## Which pressure gives the target lattice parameter c for W3MoO12 (I4mm)

I searched for the pressure that gave W3MoO12 (I4mm) a lattice parameter c of 7.88 Å within 0.01 Å, calculating each setting with HSE06 in VASP 6.6.1. Only the settings 0, 3, 6, 9 and 12 GPa were available for runs, so I could not check anything in between.

I started at 0 GPa, which gave 7.99 Å.

Since pressure usually shortens the lattice parameters and the current value was too high, the next run went to 3 GPa. That run gave 7.88 Å.

The result was within the tolerance, which ended the search after two runs.